Using PBEsol in Quantum ESPRESSO 7.5, we search for the share of Zr replaced by Ti at which ZrO2 (P4_2/nmc) has a density of 5.3 g/cm³, to within 0.1 g/cm³. Calculations are available only at 0, 25, 50, 75 and 100 %.

At 25 %, the first calculation yields 5.7 g/cm³. With the value too high and only one point available, the direction is unclear. A second run at 0 % gives 6.1 g/cm³. A straight line through the last two runs reaches the target at about 50 %. The nearest available setting, 50 %, gives 5.3 g/cm³. This result lies within the tolerance, which ends the search after three runs.